The question was at which biaxial strain in the (100) plane the volume per atom of TiCoNi2Ge4 (Pm) would reach 14.30 Å³, within 0.01 Å³, and we answered it with PBEsol calculations in GPAW. Only the settings 0, +1, +2 and +3 % are admissible for the calculations.

We opened with a run at 0 %. It returned 14.05 Å³. At this point the value was too low. We knew that stretching a crystal usually gives it more volume, so we moved to +2 %, which gave 14.22 Å³. From the last two runs, a linear estimate gave about +2.9 %. We could not run exactly there, so we took +3 % and got 14.30 Å³. This result was close enough to the target of 14.30 Å³, and the search ended after three runs.

The runs we described are gathered here in the order in which we carried them out.

```json
[
  {"strain (%)": 0, "volume per atom (Å³)": 14.05},
  {"strain (%)": 2, "volume per atom (Å³)": 14.22},
  {"strain (%)": 3, "volume per atom (Å³)": 14.30}
]
```